The minimum direct gap of crystals that contain magnesium and the search for a target value

A minimum direct gap of 1.466 eV is wanted, within 0.100 eV. The candidates are 12 crystals that contain magnesium. Each is calculated in turn, with LDA (VWN) in FLEUR. For the structures, an earlier relaxation with PBE was used.

The table below gives the known mean atomic mass of every candidate.

| candidate | mean atomic mass (u) |
|---|---|
| Mg2HfSiO6 (R3) | 35.1 |
| SrMgBr4 (R-3m) | 71.9 |
| Mg2ZrSnO6 (P4/mmm) | 35.5 |
| MgCdSeS (Pmm2) | 61.9 |
| MgZnGa4O8 (F-43m) | 35.5 |
| Ba3MgNb2O9 (P-3m1) | 51.1 |
| BaMgTeSe (R3m) | 92.1 |
| MgTe (zinc blende) | 76.0 |
| ScAlMgO4 (R3m) | 22.9 |
| SrMgI4 (R-3m) | 103.3 |
| Mg2SeS (P3m1) | 39.9 |
| MgZnTe2 (P3m1) | 86.2 |

For crystals that contain magnesium, earlier results indicate that a higher mean atomic mass mostly goes with a smaller minimum direct gap. The candidates are chosen with this in mind. A first calculation is made for MgTe. It gives 2.089 eV. Too high a value is found. Next comes BaMgTeSe, whose mean atomic mass is higher, at 92.1 u. The result is 1.528 eV. With this crystal, the search is complete after two runs.